We want the minimum direct gap of BaSe (rock salt) to come to 2.034 eV, within 0.004 eV, by changing the biaxial strain in the (001) plane. Calculations with PBEsol in Quantum ESPRESSO 7.5 show when it does. Keep in mind that runs can be done at -2, -1, 0, +1 and +2 % and nowhere in between.

We start at 0 % and get 2.026 eV. This is below the target, but one point does not give a direction. A second run at −2 % gives 1.904 eV.

The value moved the wrong way. On the other side, at +1 %, it is 2.036 eV. That is close enough to 2.034 eV, so we stop. An interpolation between the runs puts exactly 2.034 eV at about +0.80 %.